### Finding the share of Ta replaced by Nb that gives TaC (rock salt) a specified maximum zone-centre vibration frequency

At which share of Ta replaced by Nb does the maximum zone-centre vibration frequency of TaC (rock salt) come to 590.1 cm⁻¹, within 4.0 cm⁻¹? Calculations with PET-OMAD-S, carried out in UPET 0.3.1, are used to answer this. A run may be performed at each of the settings 0, 25, 50, 75 and 100 %, but at no other setting.

The search begins at 25 %, where the result is 624.5 cm⁻¹. This value is too high. Since a single run does not show in which direction to move, a second run is made at 0 %. It gives 639.8 cm⁻¹.

A linear estimate from the last two results places the target at about 81 %. The closest setting available, 75 %, gives 590.1 cm⁻¹. This lies within the tolerance of the target value, and no further runs are needed.